# Finding the strain along [001] under uniaxial stress that gives HgPdPb4 (I422) a chosen volume per atom

This section looks for the strain along [001] under uniaxial stress at which HgPdPb4 (I422) has a volume per atom of 27.04 Å³. A deviation of 0.01 Å³ is allowed. The calculations use PBE in Quantum ESPRESSO. We were limited to runs at -2, -1, 0 and +1 %.

The first run, at 0 %, gives 27.09 Å³. So far the result is too high. Since stretching a crystal usually gives it more volume, the next setting should be −1 %. The run with −1 % gives 27.04 Å³. This value is close enough to 27.04 Å³. No further runs are needed.